## Finding the wanted Young's modulus among crystals that contain hafnium

This exercise looks for a Young's modulus of 244.89 GPa, within 9.00 GPa, among 10 crystals that contain hafnium. Candidates are run one after the other with PET-OMat-S in UPET 0.3.1.

The following table gives the formation energy of the candidates, taken from earlier calculations.

| candidate | structure | formation energy (eV/atom) |
|---|---|---|
| Hf3CN2 | C2/m | −1.5899 |
| Zr3HfSi6Ge2 | C2 | −0.5226 |
| HfTiNbN3 | P3m1 | −1.5119 |
| Zr2Hf4C5N | Cm | −1.1553 |
| HfTi3AlN3 | P-3m1 | −1.4525 |
| Hf2Ti2ZnAu | Cm | −0.2863 |
| HfTi3C3N | R3m | −1.1358 |
| ZrHf5N6 | P-3m1 | −1.8112 |
| HfTiNbVN4 | P2/m | −1.3672 |
| Zr2HfTiN4 | Cm | −1.7805 |

Earlier results for crystals that contain hafnium show that those with a higher formation energy mostly have a lower Young's modulus. This guides the choice of the next candidate.

First we calculate Zr2Hf4C5N: the Young's modulus is 413.26 GPa.

This is too high, so the next candidate has a higher formation energy: Hf2Ti2ZnAu, with −0.2863 eV/atom. It gives 134.63 GPa.

The last two results, joined by a straight line, point to a formation energy near −0.6302 eV/atom. Running Zr3HfSi6Ge2, whose formation energy of −0.5226 eV/atom is the nearest among those left, gives 196.95 GPa.

This is too low, so the next candidate has a lower formation energy: HfTi3C3N, with −1.1358 eV/atom. It gives 412.51 GPa.

This search ends after four runs with no match for the target of 244.89 GPa. By the search rule, the formation energy of the wanted crystal should lie between −1.1358 eV/atom and −0.5226 eV/atom. No candidate left on the list has a formation energy there. The best result so far was that of Zr3HfSi6Ge2, at 196.95 GPa.